The aim is to find which of 16 crystals of space group P-4m2 that contain phosphorus has a mean nearest-neighbour distance of 2.366 Å, to within 0.030 Å. The mean nearest-neighbour distance is calculated with PBE in VASP 6.6.1, one candidate at a time. The search is guided by the mean atomic mass, known for all candidates and given below.

| candidate | mean atomic mass (u) |
|---|---|
| Ca2PbP2 | 69.86 |
| In4SbP2N | 82.12 |
| Ga4P3N | 48.23 |
| Hg2PbP2 | 134.07 |
| Fe2CuAuP2 | 72.36 |
| Al2AsP | 39.96 |
| Ga2SbP | 73.05 |
| ZnSnP2 | 61.51 |
| Nb4Pd3P8 | 62.58 |
| B2SbP | 43.59 |
| AlGa3P4 | 45.01 |
| BSbP2 | 48.63 |
| Al2SbP | 51.67 |
| Li2CrCoP2 | 31.13 |
| Li2HfCoP2 | 52.21 |
| Nb4Pt3P8 | 80.31 |

In earlier results for crystals of space group P-4m2 that contain phosphorus, a larger mean nearest-neighbour distance was mostly found where the mean atomic mass was higher. This relation, limited to crystals of space group P-4m2 that contain phosphorus, is used to select candidates. Beginning with ZnSnP2, the result is 2.434 Å. The result is above the target, which points to a crystal with a lower mean atomic mass. Li2HfCoP2, whose mean atomic mass is 52.21 u, gives 2.531 Å. With Li2HfCoP2 the result moves the wrong way, so the mean atomic mass is only a rough guide. The search continues from here. Since the result exceeds the target, Li2CrCoP2 is chosen next for its lower mean atomic mass of 31.13 u. Its value is 2.387 Å. This is the crystal sought, as its value is close enough to 2.366 Å.